Targeting a prescribed mean nearest-neighbour distance of Pd3P (Pnma) via the strain along [010] under uniaxial stress

The target is a mean nearest-neighbour distance of 2.3270 Å ± 0.0008 Å for Pd3P (Pnma). The strain along [010] under uniaxial stress is varied and each setting is evaluated with PBEsol in VASP. Calculations are available only at the following settings: -1.6, -0.8, 0, +0.8 and +1.6 %.

The first run, at +1.6 %, gives 2.3103 Å. An extreme setting was tried first. Its result was too low, which leaves only the settings on one side of it. Of these, +0.8 % is run next and gives 2.3130 Å.

The target is not yet reached, though the direction is correct. At 0 % the result is 2.3163 Å. The last step moved toward the target but not far enough. The next run, at -1.6 %, gives 2.3265 Å. With 2.3265 Å at -1.6 %, the search ends after four runs.